For Re (R-3m), the aim is to locate the pressure at which the shortest interatomic distance equals 2.718 Å within 0.001 Å. The runs below were done with PBEsol in the unnamed plane-wave code. Calculations for this entry are available only at 0, 0.3, 0.7, 1.5, 3 and 7.5 GPa.

The opening run is made at 0 GPa and comes out at 2.727 Å. Given that pressure usually brings the atoms closer together, a result that is too high calls for a move toward 1.5 GPa. The run there gives 2.722 Å.

By a linear estimate from the last two runs, the target should lie near 2.70 GPa. Using the closest available setting, 3 GPa, gives 2.718 Å. This result lies within the tolerance, and the search ends.